To find out which thickness of a film with (11-20) faces brought the mean nearest-neighbour distance of Cd2TeSe (P3m1) to 2.6202 Å (within 0.0020 Å), I did a series of calculations in Quantum ESPRESSO with LDA. Only the settings 4.4, 6.6, 8.8 and 11 Å were available for runs, so I could not check anything in between.

At 8.8 Å, the first result was 2.6115 Å. This was too low. With only one result I could not tell which way to move, so the second run was at 4.4 Å, giving 2.5831 Å. The step had been in the wrong direction, so I turned around and ran 11 Å on the other side. That gave 2.6199 Å. The result was within the tolerance, which ended the search after three runs.